## Exercise: screening crystals of space group Pmm2 that contain platinum for a chosen volume per atom

Using r2SCAN in the unnamed plane-wave code, I calculate the volume per atom of 12 crystals of space group Pmm2 that contain platinum one by one until one comes to 13.827 Å³, within 0.100 Å³. I list the known mean atomic mass for each candidate here.

\begin{tabular}{lr}
\hline
candidate & mean atomic mass (u) \\
\hline
Ti2TaCu6Pt3 & 103.6 \\
PtRu11 & 108.9 \\
AgPtMo2 & 123.7 \\
MnFe2Ni6Pt3 & 92.0 \\
PtIr2RuSi8 & 75.4 \\
AgPtW2 & 167.7 \\
PtIrW2 & 188.7 \\
NiPtMo2 & 111.4 \\
Ti2TaNi6Pt3 & 101.2 \\
Co2PtRuSi8 & 53.2 \\
PtRuW2 & 166.0 \\
ZrHf5Ni3Pt3Ge6 & 121.2 \\
\hline
\end{tabular}

I choose the candidates using a trend from earlier results: among crystals of space group Pmm2 that contain platinum, the volume per atom is mostly larger where the mean atomic mass is higher. I begin the search with MnFe2Ni6Pt3 and obtain 12.354 Å³. This is too low, so I take a crystal with a higher mean atomic mass next: ZrHf5Ni3Pt3Ge6, whose mean atomic mass is 121.2 u. It gives 17.941 Å³. From a linear estimate through the last two results, I expect the target near a mean atomic mass of 99.7 u. The closest remaining candidate is Ti2TaNi6Pt3, at 101.2 u. It yields 12.950 Å³. By a straight line through the two latest results, the target should lie at a mean atomic mass near 104.7 u. The remaining crystal closest to this is Ti2TaCu6Pt3 (103.6 u). Its result is 13.863 Å³. It matches the target of 13.827 Å³ within the tolerance, so this is the crystal I was looking for.